The question was which of 13 crystals that contain aluminium would reach a density of 3.68 g/cm³, to within 0.50 g/cm³. To answer it, the density was calculated for one candidate after another with HSE06, using the unnamed plane-wave code.

Before the search began, the mean atomic mass of each candidate was known. It is given below.

| candidate | mean atomic mass (u) |
|---|---|
| AlAs (Cmcm) | 51.0 |
| ZrAl2PbO6 (R32) | 44.8 |
| BaHfAl2O6 (R32) | 46.6 |
| AlNiCu (Imma) | 49.7 |
| AlInAu6 (P4/mmm) | 165.5 |
| Al2AsP (P-3m1) | 40.0 |
| AlAs (rock salt) | 51.0 |
| Sc4AlInN6 (Cmmm) | 33.8 |
| AlP (NiAs type) | 29.0 |
| AlSb (rock salt) | 74.4 |
| ScAl3C3 (P6_3/mmc) | 23.1 |
| Al4C3 (R-3m) | 20.6 |
| AlInPt6 (P4/mmm) | 164.0 |

For crystals that contain aluminium, earlier results had shown that a higher mean atomic mass mostly went with a higher density. The next candidate was chosen with this in mind.

For the first candidate, AlInAu6, the density was 15.55 g/cm³. This was too high, so a crystal with a lower mean atomic mass was chosen next: ZrAl2PbO6, whose mean atomic mass was 44.8 u. It gave 7.15 g/cm³. The value was too high. The next candidate therefore had a lower mean atomic mass: ScAl3C3, with 23.1 u, which gave 3.33 g/cm³. Since this was close enough to 3.68 g/cm³, this crystal was the one looked for and the search ended after three runs.